For BiFeO3 (R3c) I look for the biaxial strain in the (0001) plane at which the density comes to 7.981 g/cm³, within 0.008 g/cm³, using SevenNet-l3i5 calculations in SevenNet 0.13.0. The runs I have available cover -0.5, 0, +0.5 and +1 % and nothing in between.

Starting at -0.5 %, I find 8.082 g/cm³.

So far the result is too high, and I know that stretching a crystal usually lowers its density. That points me to +0.5 %. It gives 7.981 g/cm³. That meets the target 7.981 g/cm³ within the tolerance, and I stop.